# Search among crystals of space group C2 for a target formation energy

The formation energy was to come to −1.3756 eV/atom, within 0.1000 eV/atom, for one of 13 crystals of space group C2. The candidates were calculated singly with PBE in VASP 6.6.1.

The table below lists the volume per atom of each candidate, taken from earlier calculations.

```
candidate     volume per atom (Å³)
YTiTa2O8                      11.7
ZrHfTi2Cr2N6                  10.3
MnZnSb2O7                     15.0
In3Ag7                        19.4
RbAgBi2O4                     25.4
CoCu2SnTe4                    28.4
Hf4NbAlC6                     12.0
Ti3Al4W9                      15.7
PdPtF8                        13.6
Zr3Si2GeN8                    12.4
Al2B3P5                       15.0
Fe6BP                         10.5
Zr6NbGeO16                    11.4
```

Previous results for crystals of space group C2 indicated that the formation energy mostly rose with the volume per atom, those with a larger volume per atom having a higher formation energy. The search followed this. The search began with Zr3Si2GeN8, which gave −1.0163 eV/atom. Being too high, the result pointed to a smaller volume per atom. ZrHfTi2Cr2N6 (10.3 Å³) was calculated next and gave −1.2854 eV/atom. This crystal met the target within the tolerance, so the search ended here.